The aim was to find the biaxial strain in the (0001) plane at which the in-plane stress of Li2MnF6 (P-3m1) reached -2.61 GPa, within 0.20 GPa. This was done with PBEsol calculations in VASP. Runs were possible at -2, -1, +1 and +2 % and at no intermediate or further settings.

Starting at +2 %, the first result was 2.12 GPa. At this stage the result was too high. It is known that more stretching needs more tensile stress, so the search moved to +1 %. There the value was 1.11 GPa. A linear estimate from the last two runs put the target at about -2.7 %, so the next run was made at the nearest available setting, -2 %. It gave -2.47 GPa. The search was therefore finished, having reached -2.61 GPa within the tolerance.

For reference, the runs were gathered in the following table in chronological order.

| strain (%) | in-plane stress (GPa) |
|---|---|
| 2 | 2.12 |
| 1 | 1.11 |
| -2 | -2.47 |